The task is to find, among 16 films with (100) faces, a crystal with a net spin moment per atom of 0.613 μB, within 0.070 μB. The net spin moment per atom is computed for one candidate after another, using PBEsol in SIESTA 5.4.2. All crystal structures had been optimized with PBE before the calculations. The table lists the density of states near the Fermi level of each candidate. These values come from earlier calculations.

| candidate | crystal structure | film | DOS within 0.2 eV of the Fermi level (states/eV per atom) |
|---|---|---|---|
| FePt2Mo(100) | – | 9 Å, Fe at the surface | 1.0 |
| MnFe6(100) | C2/m | 8.9 Å | 1.1 |
| NiPt(100) | C2/m | 17.4 Å | 1.6 |
| AlFe6AsN2(100) | I-42m | 7.8 Å | 1.0 |
| YTiO3(100) | Pnma | 11.4 Å | 0.3 |
| BaCoNiAs2(100) | I-4m2 | 8.1 Å | 0.7 |
| VO2(100) | P4_2/mnm | 9.2 Å | 0.4 |
| Ta3V2W5(100) | – | 8 Å, V at the surface | 1.1 |
| NbVO4(100) | I-4m2 | 3.9 Å | 0.5 |
| TiAu3(100) | I4/mmm | 4.3 Å | 0.9 |
| TiVO4(100) | I-4m2 | 3.8 Å | 0.6 |
| Ni3Pt2(100) | C2/m | 11.2 Å | 1.6 |
| NiPt2Mo(100) | – | 9 Å, Ni at the surface | 1.2 |
| Fe2Ni3(100) | C2/m | 7.2 Å | 1.1 |
| TiTa3NbC5(100) | – | 9 Å, Ti at the surface | 0.4 |
| Fe2Ru(100) | Fmmm | 7.2 Å | 1.4 |

Earlier results for films with (100) faces show a trend. Those with a higher density of states near the Fermi level mostly have a larger net spin moment per atom. We use this to guide the choice. The search begins with TiVO4(100), which gives 0.138 μB. Too low. Next comes TiAu3(100), with a higher density of states near the Fermi level of 0.9 states/eV per atom. It yields 0.168 μB. The result falls short of the target. The next candidate should have a higher density of states near the Fermi level. We take NiPt2Mo(100), whose density of states near the Fermi level is 1.2 states/eV per atom, and obtain 0.009 μB. With NiPt2Mo(100), the search took a step backwards. The density of states near the Fermi level is evidently not the only influence. We keep searching. We are below the target. We therefore move to a higher density of states near the Fermi level. The candidate NiPt(100) has 1.6 states/eV per atom and gives 0.564 μB. That is close enough to 0.613 μB. This crystal is our answer.